## What strain along [1-100] under uniaxial stress gives GeSn4Se10 (P-3m1) the volume per atom we want?

The question here is which strain along [1-100] under uniaxial stress brings the volume per atom of GeSn4Se10 (P-3m1) to 25.046 Å³, within 0.010 Å³. We answer it with MACE-MPA-0+D3(BJ) calculations in MACE 0.3.16. Runs are possible at -1.2, 0, +1.2 and +2.4 %, and at no other settings.

At 0 %, the first calculation comes out at 24.955 Å³. The value so far is too low. Since stretching a crystal usually gives it more volume, the next setting to try is +2.4 %, which gives 25.126 Å³. On a straight line through the last two points, the target sits at about +1.3 %. The closest setting available is +1.2 %, with a result of 25.049 Å³. That is close enough, and the search ends.